**Looking through films that contain gallium for a crystal of the right ionisation energy**

Here the search is over 11 films that contain gallium for an ionisation energy of 5.1 eV, allowing 0.1 eV. The calculations are done one at a time with MS2 in GPAW. For the structures themselves, a relaxation with PBE was done first, and these calculations start from it. Earlier calculations give the band gap for every candidate, listed below.

<table>
<tr><th>candidate</th><th>crystal structure</th><th>film</th><th>band gap (eV)</th></tr>
<tr><td>Al4GaAs2P3(100)</td><td>Imm2</td><td>7.9 Å</td><td>1.65</td></tr>
<tr><td>GaN(10-10)</td><td>wurtzite</td><td>11.2 Å</td><td>1.58</td></tr>
<tr><td>GaAlP2(11-20)</td><td>P3m1</td><td>9.7 Å</td><td>2.00</td></tr>
<tr><td>Ga2AsP(100)</td><td>Pmn2_1</td><td>7.9 Å</td><td>1.80</td></tr>
<tr><td>GaPO4(100)</td><td>I-4</td><td>10.0 Å</td><td>3.43</td></tr>
<tr><td>Al2GaAs2P(010)</td><td>Cm</td><td>6.0 Å</td><td>0.59</td></tr>
<tr><td>Ga2SbP(110)</td><td>Pmn2_1</td><td>10.7 Å</td><td>1.08</td></tr>
<tr><td>GaAlAs2(11-20)</td><td>R3m</td><td>6.1 Å</td><td>0.52</td></tr>
<tr><td>GaAs(110)</td><td>zinc blende</td><td>22.4 Å</td><td>0.90</td></tr>
<tr><td>SrGa2H2(11-20)</td><td>P-3m1</td><td>4.4 Å</td><td>0.38</td></tr>
<tr><td>LiGaS2(110)</td><td>I-42d</td><td>10.0 Å</td><td>3.17</td></tr>
</table>

Among films that contain gallium, the earlier results show a trend: a larger band gap mostly comes with a higher ionisation energy. This tells us where to look.

Starting with GaAlP2(11-20), the calculated ionisation energy is 5.9 eV. Since the result is too high, I moved to a crystal with a smaller band gap, namely GaN(10-10) (1.58 eV), which gives 5.8 eV. The value is above the target. A crystal with a smaller band gap is needed, so I took Ga2SbP(110) (band gap of 1.08 eV), and it gives 5.0 eV. This crystal matches the target within tolerance, which ends the search.